Among 10 crystals of space group P-4m2, which reaches a minimum direct gap of 0.35 eV to within 0.06 eV? Calculations with GPAW 26.7.0 at the r2SCAN level, one crystal at a time, decide it. Prior to these runs, each structure was relaxed with PBEsol. The known mean atomic mass of each candidate:

```
candidate,mean atomic mass (u)
AlBP2,24.9
GaInAs2,83.6
GaInN2,53.1
AlBN2,16.5
KNaHgTe2,103.6
Si5Sn3,62.1
AlB3P4,22.9
ZrSO,46.4
GaInP2,61.6
Si3Sn,50.7
```

For crystals of space group P-4m2, earlier results mostly pair a higher mean atomic mass with a smaller minimum direct gap, and this guides the search.

1. First up is ZrSO: 1.73 eV.
2. Since the value is too high, we pick GaInAs2 with its higher mean atomic mass (83.6 u) and obtain 0.35 eV.

That is within tolerance. This crystal is the one looked for, and the search ends.